The question was at which pressure the lattice parameter a of InCu2Au (F-43m) reached 6.1097 Å, within 0.0090 Å. We answered it with r2SCAN+D3(BJ) calculations in GPAW. The available settings were 0, 4, 8, 12 and 16 GPa. No others could be used.

The first run was at 0 GPa. It gave 6.2616 Å. The current value was too high. The next step followed from the fact that pressure usually shortens the lattice parameters. We chose 8 GPa. It gave 6.1573 Å.

From the last two runs, a straight line gave about 11.7 GPa. We took 12 GPa, the closest available. It gave 6.1141 Å. That fell within the tolerance. No further run was needed.